# Determination of the pressure that yields a prescribed lattice parameter c in HfO2 (Pnma)

The aim is a lattice parameter c of 6.396 Å for HfO2 (Pnma), with a tolerance of 0.002 Å. The required pressure is located by a series of PET-OMAD-S calculations in UPET 0.3.1. The settings considered here are restricted to 0, 1.5, 3 and 4.5 GPa.

At 0 GPa, a value of 6.433 Å is obtained. It is known that pressure usually shortens the lattice parameters. With the current value too high, the calculation was therefore repeated at 1.5 GPa, which yielded 6.420 Å.

From a straight line through the two most recent results, the target is expected at about 4.3 GPa. The run is made at 4.5 GPa, the nearest available setting, and gives 6.397 Å. With this value, the target of 6.396 Å is met within the tolerance, so the search was ended after three runs.